### Crystals that contain magnesium screened by formation energy

The aim was to find which of 13 crystals that contain magnesium had a formation energy of -2.1330 eV/atom, within 0.1000 eV/atom. The formation energy was calculated for one candidate at a time with MACE-MPA-0 in MACE 0.3.16.

Earlier calculations had already given the mean nearest-neighbour distance for every candidate, as shown in the following table.

| candidate | structure | mean nearest-neighbour distance (Å) |
|---|---|---|
| Mg4ZnCdAs4 | Pm | 2.6510 |
| Mg2Al2GaInO8 | Pm | 1.9433 |
| Mg2NiTe3 | P6_322 | 2.8861 |
| MgZnO2 | P-6m2 | 2.0179 |
| Mg3Cd | Cu3Au type | 3.1480 |
| CaMg3 | Fm-3m | 3.2235 |
| MgHfTa2O8 | P2 | 1.9675 |
| MgZnO2 | P-1 | 2.1339 |
| MgZnBi4O12 | Pm | 2.1175 |
| BaMg2Hg3O6 | C2/m | 2.0926 |
| Mg3ZnO4 | P3m1 | 1.9893 |
| MgCdSn2S4 | Amm2 | 2.5579 |
| MgCd5O6 | P3m1 | 2.1645 |

Among crystals that contain magnesium, a larger mean nearest-neighbour distance mostly went with a higher formation energy in earlier results, and the search made use of this. First, MgZnBi4O12 was calculated, giving -1.1589 eV/atom. Since the value was too high, Mg2Al2GaInO8 was calculated next, as its mean nearest-neighbour distance of 1.9433 Å was smaller. The result was -2.5785 eV/atom. From the last two results, a straight line pointed to a mean nearest-neighbour distance of about 1.9980 Å. The remaining crystal closest to this was Mg3ZnO4, with 1.9893 Å. Its result was -2.4570 eV/atom. Since the value was too low, BaMg2Hg3O6 was calculated next, as its mean nearest-neighbour distance of 2.0926 Å was larger. The result was -1.6226 eV/atom. A linear estimate from the last two results placed the target near a mean nearest-neighbour distance of 2.0294 Å. The closest remaining candidate was MgZnO2 (P-6m2), at 2.0179 Å, which gave -2.1472 eV/atom. This crystal satisfied the target within the tolerance, and no further candidates were checked.